The question here is at which pressure the lattice parameter b of LaHfNO2 (Pmma) comes to 3.9195 Å, to within 0.0030 Å. Calculations with MACE-MPA-0+D3(BJ) in MACE 0.3.16 are used to find it. The settings open to us are limited to 0, 2.5, 5 and 7.5 GPa, so only these can be considered.

The first run, at 0 GPa, gives 3.9688 Å. The result is too high. Physics helps with the next choice here: pressure usually shortens the lattice parameters. Following this, we move to 5 GPa, which gives 3.9344 Å. A linear estimate from the last two runs points to about 7.2 GPa. The nearest setting we can use is 7.5 GPa, and it gives 3.9185 Å. The result is within the tolerance of the target value, so no further runs are needed. In total the search took three runs.